# Finding the right share of Ti replaced by V for a chosen lattice parameter c in Ti2N (I4_1/amd)

The goal is a lattice parameter c of 8.8136 Å for Ti2N (I4_1/amd), give or take 0.0070 Å. The question is what share of Ti replaced by V gets there. We use MACE-MPA-0 calculations in MACE to find out. Runs were possible at a fixed set of settings only. These were 0, 5, 12.5 and 25 %.

At 25 %, the calculation gives 8.7413 Å. A value that is too low at an end of the range leaves just one direction to go. So the search moves to 5 %. This run gives 8.8492 Å.

Fitting a straight line to the last two runs gives about 11.6 %. So the next run is at 12.5 %. It gives 8.8167 Å. This is close enough to the target of 8.8136 Å. The search stops after three runs.